# Crystals that contain cobalt with a given longitudinal speed of sound

The search seeks, among 10 crystals that contain cobalt, one with a longitudinal speed of sound of 8.07 km/s to within 0.10 km/s, calculating each candidate in turn with PET-OMat-S in UPET 0.3.1.

The table lists the mean nearest-neighbour distance of each candidate as obtained in earlier calculations.

\begin{tabular}{lrr}
\hline
candidate & structure & mean nearest-neighbour distance (Å) \\
\hline
ZnCo & NiAs type & 2.57 \\
CoRuSi4 & R-3m & 2.33 \\
V3MnFe4Co4Si4 & P-43m & 2.43 \\
CoIr2Si6 & Immm & 2.37 \\
FeCo3B4 & Pm & 1.96 \\
MnAl5Co2PtIr & Pm & 2.51 \\
Co4Ru2WMo & Amm2 & 2.56 \\
CrCoO3 & R32 & 1.94 \\
FeCoNiCu & Pmm2 & 2.48 \\
Co2NiAg & P4mm & 2.48 \\
\hline
\end{tabular}

Among crystals that contain cobalt, a larger mean nearest-neighbour distance has mostly gone with a lower longitudinal speed of sound in earlier results. The choice of candidates follows this rule.

1. Calculation begins with CoIr2Si6, whose longitudinal speed of sound is 5.34 km/s.
2. To raise the result, CrCoO3, with a smaller mean nearest-neighbour distance of 1.94 Å, is calculated next: 8.01 km/s.

This meets the target of 8.07 km/s within the tolerance, so the crystal is the one looked for.